Among 12 films that contain iodine, one with a band gap of 3.01 eV, within 0.20 eV, was sought. Candidates were calculated one after another with r2SCAN, using VASP.

The mean nearest-neighbour distance of each candidate, known from earlier calculations, was as follows.

| candidate | crystal structure | film | mean nearest-neighbour distance (Å) |
|---|---|---|---|
| Au4IN(100) | I-4m2 | 10.8 Å | 2.19 |
| RbI(001) | – | 8 Å, Rb at the surface | 3.63 |
| CsI(001) | rock salt | 11.7 Å | 3.87 |
| Cs2ZrI6(111) | Fm-3m | 20.0 Å | 3.15 |
| CsBaI3(010) | Pnma | 5.2 Å | 3.45 |
| Cd2PI(11-20) | P3m1 | 8.7 Å | 2.58 |
| Cu2HgI4(101) | I-42m | 5.4 Å | 2.55 |
| RbAuI3(100) | C2/m | 5.9 Å | 2.84 |
| Cd2P3I(001) | C2/c | 3.7 Å | 2.43 |
| Cs2PdI6(100) | I4/mmm | 17.7 Å | 2.98 |
| Rb2ICl(110) | P4/mmm | 5.8 Å | 3.39 |
| Rb2PtI6(111) | Fm-3m | 12.9 Å | 2.96 |

Among films that contain iodine, a larger mean nearest-neighbour distance had mostly gone with a larger band gap in earlier results. The choice was guided by this. First, Cs2ZrI6(111) was taken, giving a band gap of 2.17 eV. A candidate with a larger mean nearest-neighbour distance was needed because the result was too low. CsBaI3(010), with 3.45 Å, gave 4.72 eV. A straight line through the last two results put the target at a mean nearest-neighbour distance of about 3.25 Å. Of the remaining candidates, Rb2ICl(110) came nearest, at 3.39 Å, and it gave 4.46 eV. The search stopped at this point. Its guiding rule, applied to the results obtained so far, pointed to a mean nearest-neighbour distance between 3.15 Å and 3.39 Å. No untried candidate had a mean nearest-neighbour distance in that interval. The nearest value found was 2.17 eV, for Cs2ZrI6(111).